# Number of layers required for a given minimum direct gap of WMoTe4 (Cm)

Question: at which number of layers does the minimum direct gap of WMoTe4 (Cm) reach 0.99 eV, within 0.01 eV? Calculations with r2SCAN+D3(BJ) in VASP are used to answer it. Runs are possible only at the following settings: 1, 2, 3 and 4 layers.

A first calculation at 2 layers gives 1.10 eV. This is above the target. One run does not show which direction lowers the value, so a second run is made at 4 layers. It gives 0.99 eV. The value is within the tolerance. The search ends.